Question: which of 11 crystals that contain aluminium has a mean nearest-neighbour distance of 1.996 Å, within 0.020 Å? The mean nearest-neighbour distance is calculated with SevenNet-0+D3(BJ) in SevenNet, one candidate at a time. The mean atomic mass of each candidate is already known:

\begin{tabular}{lrr}
\hline
candidate & structure & mean atomic mass (u) \\
\hline
MgAl2S4 & spinel & 29.50 \\
MgZnAl4O8 & F-43m & 23.26 \\
Al2GaTl3TeSe5 & Cm & 104.94 \\
ScAl2BiO6 & P4\_2/mcm & 40.39 \\
AlGa3B2P6 & Pm & 36.97 \\
AlGaIn2N4 & P3m1 & 47.80 \\
Ga3AlN4 & Cm & 36.52 \\
Ga3AlN4 & P-43m & 36.52 \\
SrHfAl2O6 & Imm2 & 41.61 \\
AlGa2InSbAs3 & R3m & 78.47 \\
ScAl2GaO6 & Cm & 26.46 \\
\hline
\end{tabular}

Earlier results for crystals that contain aluminium show that a higher mean atomic mass mostly goes with a larger mean nearest-neighbour distance, which guides the choice.

ScAl2BiO6 comes first. Its mean nearest-neighbour distance is 1.967 Å. Since the result falls short of the target, the next candidate is chosen with a higher mean atomic mass. This is SrHfAl2O6, with a mean atomic mass of 41.61 u, and its calculation yields 1.953 Å. Against the rule of thumb, SrHfAl2O6 lands further from the target. The mean atomic mass alone does not decide the result, and the search continues. To go up, the next choice is AlGaIn2N4, whose mean atomic mass of 47.80 u is higher. It gives 1.984 Å. The result meets the target of 1.996 Å, which ends the search with this crystal.